Search over share of P replaced by Si for the target lattice parameter c of AlGaIn2P4 (Pm)

The goal is the share of P replaced by Si that brings the lattice parameter c of AlGaIn2P4 (Pm) to 6.9872 Å, with a tolerance of 0.0020 Å. The runs use MACE-MPA-0+D3(BJ) in MACE 0.3.16. The available runs cover 0, 6.25, 12.5 and 25 % and no other settings.

We start at 25 % and obtain 7.1052 Å. An extreme setting gives the first value, and that value is too high. The search therefore continues on the one remaining side with 12.5 %, which returns 7.0000 Å.

The result moves toward the target but falls short, so we continue to 6.25 % and obtain 6.9934 Å. From a linear estimate on the last two points, the target lies at about 0.4 %. The run at the nearest setting, 0 %, gives 6.9875 Å. The target of 6.9872 Å is met within the tolerance, so no further run is needed.